## The thickness of a film with (0001) faces at which AlN (P6_3/mmc) attains a given minimum direct gap

Calculations with PBEsol in CP2K serve to find the thickness of a film with (0001) faces at which the minimum direct gap of AlN (P6_3/mmc) equals 3.501 eV within 0.020 eV. Runs could be performed at 6.3, 8.4, 10.5 and 12.6 Å and at no other settings.

The first run, at 8.4 Å, gives 3.772 eV.

Since the value is too high and one run leaves the direction open, the next run is at 10.5 Å, giving 3.619 eV.

Continuing in the same direction, the run at 12.6 Å gives 3.506 eV.

With this value inside the tolerance, no further runs are needed.